# Finding the number of layers at which GaTe (P6_3/mmc) reaches a target ionisation energy

We seek the number of layers at which the ionisation energy of GaTe (P6_3/mmc) reaches 4.85 eV within 0.04 eV, using calculations with PBE+D3 in CP2K. Before the calculations, each structure was relaxed with PBE+D3(BJ). Computations were restricted to 1, 2, 3 and 4 layers.

Starting at 1 layer, the result is 5.31 eV. With the first run at an end of the range and its value too high, the remaining candidates all lie on one side. 2 layers comes next and yields 4.87 eV. The target of 4.85 eV is thus met within tolerance, after two runs.